Search for the strain along [010] under uniaxial stress at which CoCu2SnS4 (Fmm2) reaches a set volume per atom

The question is at which strain along [010] under uniaxial stress the volume per atom of CoCu2SnS4 (Fmm2) reaches 18.433 Å³, within 0.009 Å³. I answer it with PBEsol calculations in VASP. The protocol allows runs at -3, -2, -1 and 0 % and at no other settings.

I start at -2 %. The result is 18.496 Å³. So far the value is too high. It is known that stretching a crystal usually gives it more volume. I therefore choose -3 % as the next setting and obtain 18.434 Å³. The result lies within the tolerance. I end the search after two runs.